**Target formation energy in crystals that contain tungsten: candidate search**

Which of 13 crystals that contain tungsten has a formation energy of −1.27 eV/atom, within 0.09 eV/atom? The formation energy is calculated with PBE in CP2K 2026.2 for one candidate at a time. Mean nearest-neighbour distance from earlier calculations, by candidate:

| candidate | mean nearest-neighbour distance (Å) |
|---|---|
| Ru2W (P-3m1) | 2.62 |
| Ca2WSeO8 (I-4) | 1.87 |
| AlW3 (P2/m) | 2.70 |
| ZnCdW2O8 (P2) | 1.89 |
| ZnWO4 (F-43m) | 1.80 |
| ZrWSi2Ge2 (Amm2) | 2.75 |
| ReWMoO9 (P3m1) | 1.88 |
| NbWSi3Ge (Amm2) | 2.67 |
| W2Si3 (Fmmm) | 2.57 |
| Co2W2CS (Pmn2_1) | 2.02 |
| TiWN2 (P-3m1) | 2.16 |
| NbW3CN3 (Cm) | 1.97 |
| TiWSn4 (Fdd2) | 2.86 |

Guide for the choice: in earlier results on crystals that contain tungsten, those with a larger mean nearest-neighbour distance mostly had a higher formation energy.

Starting with Co2W2CS, the calculation gives 0.16 eV/atom. A candidate with a smaller mean nearest-neighbour distance should bring the value down. The next one is ZnWO4, whose mean nearest-neighbour distance is 1.80 Å, and it gives −2.01 eV/atom. Linear estimate: target at mean nearest-neighbour distance ≈ 1.88 Å. The closest remaining candidate, ReWMoO9 at 1.88 Å, gives −1.94 eV/atom. Below target. NbW3CN3, whose mean nearest-neighbour distance is larger at 1.97 Å, gives −0.17 eV/atom. By a linear estimate from the last two results, the target lies at about 1.91 Å in mean nearest-neighbour distance. Next is ZnCdW2O8 (1.89 Å): −1.92 eV/atom. Outcome: no match. Expected mean nearest-neighbour distance: 1.89 Å to 1.97 Å, based on results to date and the rule guiding the search. Untried candidates in this interval: none. Closest: ZnCdW2O8, at −1.92 eV/atom. Total: five runs.